One candidate at a time, PBE calculations in VASP 6.6.1 are used to find which of 9 crystals that contain silicon reaches a volume per atom of 17.7 Å³, to within 0.6 Å³. The candidates are listed with their known mean atomic masses:

| candidate | structure | mean atomic mass (u) |
|---|---|---|
| Si3Ge2 | P-3m1 | 45.90 |
| PrBe3Si | C2/m | 39.21 |
| CoSi | Pmma | 43.51 |
| Si2Ge | Cmcm | 42.93 |
| SiGe7 | R-3m | 67.06 |
| Nd3Si2I | Cmmm | 102.63 |
| Al2SiCl2 | I4/mmm | 30.59 |
| Ti5Si2S | I4/mmm | 40.95 |
| SiSn2 | P-3m1 | 88.50 |

Previous results show that, for crystals that contain silicon, the mean atomic masses and volumes per atom mostly rise together: a higher mean atomic mass goes with a larger volume per atom. The choice was made accordingly.

1. Starting with SiGe7, a volume per atom of 23.4 Å³ is obtained.
2. Too high. Next is Si3Ge2, whose mean atomic mass is lower (45.90 u). Result: 18.6 Å³.
3. Linear estimate: mean atomic mass about 41.93 u. The closest remaining candidate is Ti5Si2S, at 40.95 u. Result: 17.3 Å³.

With this result the search ends, since this crystal is the one being looked for.